# Screening of elemental crystals for a set product of resistivity and mean free path

Among 12 elemental crystals, a crystal with a product of resistivity and mean free path of 6.693 ×10⁻¹⁶ Ω m², within 0.200 ×10⁻¹⁶ Ω m², is sought. Each product of resistivity and mean free path comes from a PBEsol calculation in Elk, done one candidate after another. PBE was used beforehand to relax the crystal structures. The table below lists the Fermi velocity of each candidate, taken from earlier calculations.

| candidate | structure | mean Fermi velocity (×10⁵ m/s) |
|---|---|---|
| K | bcc | 8.25 |
| Pd | fcc | 2.78 |
| Al | fcc | 14.99 |
| V | bcc | 3.93 |
| Re | fcc | 7.24 |
| Pb | fcc | 13.60 |
| In | I4/mmm | 14.32 |
| Cu | fcc | 10.68 |
| Pt | fcc | 4.14 |
| Au | fcc | 13.10 |
| Ta | bcc | 5.89 |
| Nb | bcc | 5.54 |

The choice is guided by earlier results for elemental crystals: those with a higher Fermi velocity mostly have a larger product of resistivity and mean free path.

1. Nb is the first candidate. Its product of resistivity and mean free path is 3.926 ×10⁻¹⁶ Ω m².
2. Too low. Next comes Re, whose Fermi velocity is higher at 7.24 ×10⁵ m/s, and it gives 4.567 ×10⁻¹⁶ Ω m².
3. Drawing a straight line through the last two results points to a Fermi velocity of about 12.88 ×10⁵ m/s. Au, with 13.10 ×10⁵ m/s, is nearest among those left and gives 8.666 ×10⁻¹⁶ Ω m².
4. The last two results, joined by a straight line, suggest a Fermi velocity near 10.28 ×10⁵ m/s. Next is Cu (10.68 ×10⁵ m/s), the closest remaining, with 6.766 ×10⁻¹⁶ Ω m².

The search is complete, since this crystal's result is within the tolerance.